Finding a crystal with a wanted net spin moment per atom among crystals that contain iron

In this example, the question is which of 11 crystals that contain iron has a net spin moment per atom of 1.2 μB, within 0.1 μB. We calculate the net spin moment per atom for one candidate at a time, using PBE in VASP. Before we start, let's look at the mean nearest-neighbour distance of each candidate, as found in earlier calculations.

```
candidate,structure,mean nearest-neighbour distance (Å)
FeCuPt2,P4/mmm,2.669
FeAl2O4,spinel,1.944
SrCaTiFeO6,F-43m,2.054
FeCo3,P-6m2,2.475
NaFeO2,C2/m,2.127
Mn3Fe2RuAs3,Amm2,2.437
FePd3,Fm-3m,2.684
MnFe3Pt4,I4/mmm,2.700
FeNiO2,P4/mmm,2.106
Fe2PBr,R3m,2.219
K2LiFeF6,P-3m1,2.161
```

Among crystals that contain iron, those with a larger mean nearest-neighbour distance have mostly shown a larger net spin moment per atom in earlier results. That rule guides the choice here. To start, we calculate K2LiFeF6 and obtain 0.5 μB. Because the result is too low, we choose FeCo3, whose mean nearest-neighbour distance of 2.475 Å is larger. Its result is 1.8 μB. Because the result is too high, we choose Fe2PBr, whose mean nearest-neighbour distance of 2.219 Å is smaller. Its result is 0.8 μB. This is too low, so a crystal with a larger mean nearest-neighbour distance is taken next: Mn3Fe2RuAs3, with 2.437 Å. It gives 1.4 μB. So far the search has not found a match. From the results and the rule that guided the search, the crystal we want should have a mean nearest-neighbour distance between 2.219 Å and 2.437 Å, yet none of the remaining candidates falls in that range. The closest result came from Mn3Fe2RuAs3, with 1.4 μB.